## Screening of crystals that contain lanthanum for a target net spin moment per atom

The question addressed is which of 11 crystals that contain lanthanum has a net spin moment per atom of 0.401 μB, within 0.020 μB. The net spin moment per atom is calculated one candidate at a time with PBEsol in GPAW.

The density of states near the Fermi level of each candidate, as known from earlier calculations, is listed in the following table.

```
candidate           DOS within 0.2 eV of the Fermi level (states/eV per atom)
LaFe2BiO6 (P4/mmm)                                                      0.497
La2TiMnS6 (Fm-3m)                                                       0.456
LaMnPS (P4/nmm)                                                         0.528
LaCrAsO (P4/nmm)                                                        0.364
LaVO3 (R-3c)                                                            0.561
LaCrGe3 (P6_3/mmc)                                                      0.339
LaTi2RuO6 (Cm)                                                          0.238
La2MnGa6 (Fm-3m)                                                        0.337
LaMg2Mn (P4/mmm)                                                        1.021
La2TiCoO6 (Fm-3m)                                                       0.220
LaRuBi2O6 (R3)                                                          0.469
```

In choosing candidates, use is made of earlier results for crystals that contain lanthanum, in which a larger net spin moment per atom was mostly found where the density of states near the Fermi level was higher.

1. A first calculation was made for LaTi2RuO6, giving 0.300 μB.
2. To bring the result up, a candidate with a higher density of states near the Fermi level is needed. The next calculation is for LaCrGe3, with a density of states near the Fermi level of 0.339 states/eV per atom, and gives 0.243 μB.
3. With LaCrGe3, the result moved in the wrong direction, contrary to the rule of thumb. The density of states near the Fermi level alone is evidently not decisive, and the search was carried on. Since the result was too low, LaRuBi2O6 was chosen next for its higher density of states near the Fermi level of 0.469 states/eV per atom. A value of 0.100 μB was obtained.
4. Contrary to the rule of thumb, LaRuBi2O6 gave a value further from the target, which shows that the density of states near the Fermi level does not decide the matter alone. The search was then continued. Since the result was too low, LaVO3 was chosen next for its higher density of states near the Fermi level of 0.561 states/eV per atom. A value of 0.400 μB was obtained.

Since this crystal meets the target, it is taken as the result of the search, which required four runs.